We look for a crystal with a work function of 2.19 eV, allowing 0.07 eV. There are 8 candidates, all films that contain rubidium. The calculations use PBEsol in VASP, one candidate at a time. Each candidate has a known mean nearest-neighbour distance from earlier calculations. See the table.

```
candidate        crystal structure                     film  mean nearest-neighbour distance (Å)
Cs2Rb3O10(100)                   –  10 Å, Cs at the surface                               1.8042
CsRb3(110)                   Fm-3m                    8.0 Å                               4.7637
CsRb3Ba2(010)                    –  13 Å, Ba at the surface                               4.6897
CsRb(010)                   P2_1/m                    8.4 Å                               4.8992
Rb3Ba2O10(100)                   –  10 Å, Ba at the surface                               1.8096
RbLi4La(11-20)              P6/mmm                    7.8 Å                               3.1845
Rb2WCl6(111)                 Fm-3m                   17.0 Å                               2.6011
Rb3In2AuS3(100)                  –  10 Å, In at the surface                               2.8115
```

The rule for films that contain rubidium is simple. A larger mean nearest-neighbour distance mostly comes with a smaller work function. So mean nearest-neighbour distance guides the search.

1. The calculation for Rb2WCl6(111) comes first. It gives a work function of 3.98 eV.
2. Above the target. The next candidate, CsRb(010), has a larger mean nearest-neighbour distance of 4.8992 Å. It gives 2.21 eV.

This crystal fits. The search stops here.